Target: mean nearest-neighbour distance of 1.9066 Å for RuO2 (rutile), within 0.0007 Å. Setting to vary: thickness of a film with (110) faces. Calculations with PBEsol in the unnamed plane-wave code. The available settings are 6.3, 9.5, 12.6 and 15.8 Å. Nothing in between can be run.

Started at 15.8 Å. Result: 1.9206 Å. The value from the first run was too high. That run was already at an end of the available settings. So the search moves to the one side left. Next is 12.6 Å, with 1.9175 Å. Right direction, not far enough. Next: 6.3 Å. It gives 1.9062 Å. This meets the target of 1.9066 Å. Done after three runs.